The aim is to find which of 15 crystals that contain sulfur has an elastic constant C11 of 297.76 GPa, within 6.00 GPa. The elastic constant C11 is calculated with PBE+D3(BJ) in the unnamed plane-wave code, one candidate at a time.

Values of the mean nearest-neighbour distance for the candidates are known from earlier calculations and are collected below.

| candidate | structure | mean nearest-neighbour distance (Å) |
|---|---|---|
| As4Te3S3 | R3m | 2.6900 |
| WMo3S8 | P-6m2 | 2.4015 |
| In4TeSeS2 | P3m1 | 2.6501 |
| BiSbSe2S | R3m | 2.8105 |
| HfSeS | P3m1 | 2.5830 |
| TaMoS4 | P-6m2 | 2.4332 |
| TiSnSeS3 | P3m1 | 2.5462 |
| ReTeS | P6_3mc | 2.4981 |
| ZrTiS4 | P-3m1 | 2.4882 |
| Hf4SeS7 | P3m1 | 2.5476 |
| NbWTeS3 | P3m1 | 2.5006 |
| Zr2Se3S | P-3m1 | 2.6578 |
| Hf2CS2 | I4/mmm | 2.3722 |
| YBiS2O | P4/nmm | 2.4634 |
| TaWS4 | P-3m1 | 2.4358 |

Earlier results for crystals that contain sulfur indicate that the mean nearest-neighbour distance and the elastic constant C11 mostly move in opposite directions. Candidates with a larger mean nearest-neighbour distance are therefore expected to have a lower elastic constant C11.

Starting with NbWTeS3, the search obtains an elastic constant C11 of 78.44 GPa. The result lies below the target, so the search turns to Hf2CS2, whose mean nearest-neighbour distance of 2.3722 Å is smaller. Its calculated value is 297.81 GPa. This is close enough to the target of 297.76 GPa, and the search among the crystals ends here.